**TiSi2GeO8 (P3m1): pressure required for a target effective electron mass**

We seek the pressure at which the effective electron mass of TiSi2GeO8 (P3m1) reaches 0.876 mₑ within 0.010 mₑ, using calculations with PBEsol+U in VASP 6.6.1. All crystal structures were relaxed beforehand with r2SCAN. Computations were restricted to 5, 10, 15 and 20 GPa.

The calculation at 5 GPa comes first and gives 1.037 mₑ.

The first run used an extreme setting and gave a value above the target, so only settings on one side remain. The next is 10 GPa, which gives 0.928 mₑ.

The result moved toward the target without reaching it, so we continue to 15 GPa, which gives 0.870 mₑ.

The result matches the target of 0.876 mₑ within tolerance, and no further runs are needed.